We look for the pressure that gives GeSe (rock salt) a volume per atom of 22.28 Å³, within 0.05 Å³. Each run is a PBE calculation in Quantum ESPRESSO. Runs were possible at a fixed set of settings only. These were 0, 1, 2 and 3 GPa.

At 0 GPa, the calculation gives 22.66 Å³. The current value is too high. Here the physics helps, since pressure lowers the volume per atom. The next setting is therefore 1 GPa. It gives 22.28 Å³. That meets the target of 22.28 Å³, so the search is over.